At what pressure does the density of Na3In (I4/mmm) reach 3.08 g/cm³, within 0.04 g/cm³? Calculations with PBE in SIESTA were used to find out. Bear in mind that we can only look at 0, 2, 4 and 6 GPa, since those are the settings for which runs can be done here.

The search begins at 0 GPa, which gives 2.52 g/cm³. The value so far is too low. Since pressure raises the density, the next setting to try is 2 GPa, which gives 2.84 g/cm³. A straight-line estimate through the last two runs lands at about 3.5 GPa. Since 4 GPa is the nearest available setting, that was run next, giving 3.07 g/cm³. That meets the target within the tolerance, which ends the search after three runs.